For Lu2Ge2O5 (P-3m1), the pressure is varied until the minimum direct gap comes within 0.01 eV of 1.00 eV, with each setting calculated in VASP at the r2SCAN level. Relaxed structures from PBE served as input for the calculations reported here. Calculations can be performed only at 0, 2, 4 and 8 GPa.

The search is started at 0 GPa, where 1.26 eV is found. The first run was made at the extreme setting of the range, and the value obtained there was too high. Only settings on one side remain, so 4 GPa is run next. It gives 1.10 eV. A linear estimate places the target at about 6.5 GPa. Since 8 GPa is the nearest setting available, the next run is made there, with a result of 1.00 eV. This result is accepted as within the tolerance, and the search is concluded.